Tuning the lattice parameter c of TaPtSe4 (C2/m) through the pressure

For TaPtSe4 (C2/m), the pressure is varied until the lattice parameter c reaches 6.249 Å within 0.006 Å, with each run calculated by PBE+D3(BJ) in VASP 6.6.1. At settings other than 0, 1, 2, 3 and 4 GPa, no runs could be done.

The first run, at 3 GPa, gives 6.158 Å.

Up to this point the value was too low. It is known that pressure usually shortens the lattice parameters, so the search moved to 2 GPa and obtained 6.189 Å.

A linear estimate from the last two runs puts the target at about 0.1 GPa, so the next run is at 0 GPa, the nearest setting available. It gives 6.246 Å.

This meets the target within the tolerance, which ended the search.